Screening crystals with the zinc-blende structure for a target elastic constant C44

Which of 12 crystals with the zinc-blende structure has an elastic constant C44 of 30.9 GPa, within 4.0 GPa? The candidates were calculated one at a time with PET-MAD-S 1.6+D3(BJ) in UPET to answer this.

The table below lists the volume per atom of each candidate, as known from earlier calculations.

```
candidate  volume per atom (Å³)
SiC                      10.237
HgTe                     34.883
SnC                      15.942
ZnSe                     22.345
ZnO                      11.672
HgS                      25.713
AlAs                     22.584
GaP                      19.915
ZnTe                     27.986
GaSb                     28.414
HgSe                     29.282
InP                      25.351
```

Since earlier results for crystals with the zinc-blende structure mostly pair a larger volume per atom with a lower elastic constant C44, candidates were chosen with this in mind.

1. GaP is taken first, and its elastic constant C44 comes to 65.9 GPa.
2. To bring the value down, the search moves to a larger volume per atom and takes InP (25.351 Å³), which gives 41.1 GPa.
3. The two most recent results, joined by a straight line, point to a volume per atom near 27.587 Å³, and ZnTe, with 27.986 Å³ the closest of those left, gives 33.0 GPa.

This crystal meets the target within the tolerance and ends the search.